### Screening crystals of space group Pmm2 that contain selenium by bulk modulus

Our target is a bulk modulus of 45.8 GPa, within 0.8 GPa, among 12 crystals of space group Pmm2 that contain selenium. The bulk modulus is calculated one crystal at a time with PBEsol in VASP.

For reference, these are the mean nearest-neighbour distances of the candidates from earlier calculations.

| candidate | mean nearest-neighbour distance (Å) |
|---|---|
| Zn2Cd4Te5Se | 2.6875 |
| Mg2Cd4Te5Se | 2.7597 |
| MgZn5Se6 | 2.4506 |
| Zn4TeSe3 | 2.4656 |
| Mg3HgSe2S2 | 2.4979 |
| Zn3HgTe2Se2 | 2.5381 |
| Be2Cd4Te5Se | 2.6025 |
| Cd4TeSe3 | 2.6591 |
| Mg3CdTe3Se | 2.6887 |
| MgZnHg2Se4 | 2.5610 |
| HgSnTeSe | 2.8384 |
| Hg4TeSe3 | 2.6815 |

Earlier results for crystals of space group Pmm2 that contain selenium show that those with a larger mean nearest-neighbour distance mostly have a lower bulk modulus. We use this to guide the choice. We begin with HgSnTeSe, which gives 39.0 GPa. The value is too low. Going to a smaller mean nearest-neighbour distance, the next candidate is Mg2Cd4Te5Se at 2.7597 Å, giving 41.2 GPa. The last two results, joined by a straight line, suggest a mean nearest-neighbour distance of about 2.5951 Å. Nearest among the rest is Be2Cd4Te5Se with 2.6025 Å, and it comes out at 48.6 GPa. Going by a straight line through the last two points, a mean nearest-neighbour distance of about 2.6620 Å should hit the target. The nearest candidate left is Cd4TeSe3 (2.6591 Å), giving 49.0 GPa. This goes against the rule of thumb: Cd4TeSe3 takes us further from the target. The mean nearest-neighbour distance is only part of the story, so we keep looking. Since the result is above the target, we pick Zn2Cd4Te5Se, with a larger mean nearest-neighbour distance of 2.6875 Å. Result: 46.0 GPa. That matches 45.8 GPa within the tolerance, so this crystal is our answer.